### Selecting from crystals of space group R-3m by elastic constant C11

The task is to find which of 14 crystals of space group R-3m has an elastic constant C11 of 96.1 GPa, within 20.0 GPa. The elastic constant C11 is calculated for one candidate at a time, with MACE-MPA-0 in MACE.

Earlier calculations provide the volume per atom for each of the candidates, which we collect in the table below.

| candidate | volume per atom (Å³) |
|---|---|
| Zr3Ta5C8 | 11.8 |
| CsRbI2 | 55.2 |
| Sn2SO3 | 17.1 |
| Zr2TiNb2N5 | 11.2 |
| Ni4CuPdSn2 | 13.7 |
| NiCu4 | 11.8 |
| Ti2Nb2MoC5 | 10.7 |
| Fe3Ni4Pt | 12.1 |
| Sb | 32.4 |
| CdPb6Se7 | 29.1 |
| Hf2Ti2C3N | 11.3 |
| Ti3NbC4 | 10.5 |
| Cr7Mo6 | 13.7 |
| Zr4NbN5 | 12.0 |

Within crystals of space group R-3m, those with a larger volume per atom have in earlier results mostly shown a lower elastic constant C11, so the volume per atom serves as a guide when choosing among the candidates.

We start with Sb and obtain an elastic constant C11 of 71.3 GPa. The result is too low, so we pick CdPb6Se7, which has a smaller volume per atom of 29.1 Å³. Its calculation gives 65.1 GPa. With CdPb6Se7, the value moved away from the target instead of towards it, which shows that the volume per atom is not the only factor. We continue the search. Since the result is below the target, we turn to a crystal with a smaller volume per atom, namely Sn2SO3 (17.1 Å³). It gives 105.6 GPa. We have therefore found the crystal in question and can stop here.